Task: among 11 crystals of two elements, find one with a maximum zone-centre phonon frequency without LO shift of 513.03 cm⁻¹ to within 4.00 cm⁻¹. Candidates are calculated one after another with Tersoff in LAMMPS. Each candidate's mean nearest-neighbour distance is known from previous calculations and listed below.

| candidate | structure | mean nearest-neighbour distance (Å) |
|---|---|---|
| Si7Ge | Amm2 | 2.36 |
| SiGe5 | Imm2 | 2.42 |
| SiGe | Cm | 2.38 |
| SiGe3 | C2/m | 2.41 |
| Si9Ge | Imm2 | 2.36 |
| Si2Ge | P-3m1 | 2.37 |
| Si5Ge3 | P3m1 | 2.38 |
| Si3C | P-4m2 | 2.03 |
| Si5Ge | I-4m2 | 2.36 |
| Si3Ge | P-6m2 | 2.36 |
| GaAs | zinc blende | 2.45 |

For crystals of two elements, past results show mean nearest-neighbour distance and maximum zone-centre phonon frequency without LO shift mostly moving in opposite directions: a larger mean nearest-neighbour distance, a lower maximum zone-centre phonon frequency without LO shift. That steers the search.

Starting with SiGe5: 427.12 cm⁻¹. Below target. Next is Si9Ge, with a smaller mean nearest-neighbour distance (2.36 Å). Result: 532.21 cm⁻¹. A straight line through the last two results puts the target at a mean nearest-neighbour distance of about 2.37 Å. Of those left, Si2Ge (2.37 Å) is closest, and it gives 518.75 cm⁻¹. The last result is above the target, so the search moves to a larger mean nearest-neighbour distance. SiGe, with 2.38 Å, gives 510.74 cm⁻¹. So this crystal is the one the search was after. Done after four runs.